Which of 10 crystals with the fluorite structure that contain hydrogen has a density of states near the Fermi level of 0.459 states/eV per atom, within 0.010 states/eV per atom? The density of states near the Fermi level is calculated with PBEsol in ABINIT, one candidate at a time. From earlier calculations, each candidate has a known volume per atom:

```
candidate	volume per atom (Å³)
LaH2	14.6
ZrH2	9.0
MoH2	7.0
TiH2	7.0
VH2	6.0
ScH2	8.8
HfH2	8.5
NbH2	7.7
MgH2	8.8
LuH2	10.1
```

Among crystals with the fluorite structure that contain hydrogen, earlier results show that a larger volume per atom mostly goes with a lower density of states near the Fermi level, and the choice follows this.

A first calculation, for NbH2, returns 0.320 states/eV per atom.

Too low. Turning to a smaller volume per atom, the next candidate is VH2 (6.0 Å³), which gives 0.451 states/eV per atom.

The search ends here, after two runs: this crystal meets the target, 0.459 states/eV per atom.